Our question concerns Fe2Ni3Ru3 (Pmmm): what strain along [010] under uniaxial stress brings its density to 10.390 g/cm³, give or take 0.007 g/cm³? To find out, we run PBEsol calculations in the unnamed plane-wave code. For this task, the runs have been set up at -2.4, -1.2, 0, +1.2 and +2.4 % and at no other settings.

We begin with a run at −2.4 %, which gives 10.509 g/cm³. Since the value is too high and stretching a crystal usually lowers its density, there is no need to test settings on the other side. The next run, at 0 %, produces 10.448 g/cm³. Fitting a straight line through the last two runs, we expect the target at about +2.3 %, so the next run is at +2.4 %, the nearest possible setting. It gives 10.376 g/cm³. Because the target falls between the results for 0 % and +2.4 %, we move to +1.2 %, between these two settings, and get 10.413 g/cm³. Although the target of 10.390 g/cm³ lies between the results for +1.2 % and +2.4 %, which are neighbours among the available settings, neither result is close enough to count. The best we can report is +2.4 %, giving 10.376 g/cm³. Interpolating linearly between the two results suggests that the target would be reached at about +1.9 %.